### Finding the isotropic strain at which SnO (P4/nmm) reaches a target volume per atom

The question is at which isotropic strain the volume per atom of SnO (P4/nmm) reaches 15.3 Å³, within 0.2 Å³. This can be answered with calculations using PBEsol in the unnamed code. Only the following settings can be run: -1.78, 0, +0.27, +1.19, +3.43 and +4.54 %.

I started at +0.27 %, which gives 16.3 Å³.

So far the result is too high, and because a stretched lattice has more volume per atom, the search moves to -1.78 %. That run gives 15.3 Å³.

That is within tolerance of the target, so the search stops here.